### Which value of the biaxial strain in the (100) plane brings ZrTi3Si4 (Pm) to the wanted density

The question was what biaxial strain in the (100) plane brings the density of ZrTi3Si4 (Pm) to 4.52 g/cm³, give or take 0.01 g/cm³. I searched for the answer with PBEsol in VASP. Runs are possible only at 0, +1, +2 and +3 %.

The first calculation was at 0 %. It came out at 4.72 g/cm³. The last result was too high, and since stretching a crystal usually lowers its density, +1 % was the sensible next setting. That run gave 4.65 g/cm³. The last two runs, joined by a straight line, point to about +2.9 %. I went with +3 %, the closest I could do, which gave 4.52 g/cm³. This is close enough to 4.52 g/cm³, and the search ended with that run.